The target is a formation energy of -1.7297 eV/atom, within 0.1000 eV/atom. There are 9 crystals that contain gadolinium to choose from. Each is calculated in turn with PBEsol in VASP 6.6.1. We start from known values of the mean nearest-neighbour distance. Earlier calculations give them for all candidates, as listed below.

\begin{tabular}{lr}
\hline
candidate & mean nearest-neighbour distance (Å) \\
\hline
GdMn2AlAs (I4mm) & 2.53 \\
GdY3Ni4Sb4 (P-43m) & 2.72 \\
YbGdAl2O6 (P-3m1) & 1.93 \\
GdGa (R-3m) & 3.01 \\
Gd2O3 (P6/mmm) & 2.32 \\
LiGdAg2 (P4/mmm) & 2.99 \\
GdPtBi (P4\_2/mmc) & 2.93 \\
GdMg2Ni9 (R-3m) & 2.48 \\
Gd2TiN3 (Immm) & 2.26 \\
\hline
\end{tabular}

Earlier results for crystals that contain gadolinium show a trend. Those with a larger mean nearest-neighbour distance mostly have a higher formation energy. We use this to guide the choice.

The first candidate is LiGdAg2. Its formation energy comes out at -0.1369 eV/atom. Too high. A crystal with a smaller mean nearest-neighbour distance is next. GdMg2Ni9 has 2.48 Å and gives -0.2675 eV/atom. The value exceeds the target. YbGdAl2O6, whose mean nearest-neighbour distance is smaller at 1.93 Å, is calculated next. It gives -3.3573 eV/atom. The last two results, on a straight line, put the target near 2.22 Å in mean nearest-neighbour distance. The nearest remaining candidate, Gd2TiN3 (2.26 Å), gives -1.6753 eV/atom. The result is close enough to the target of -1.7297 eV/atom. This crystal is the answer, found after four runs.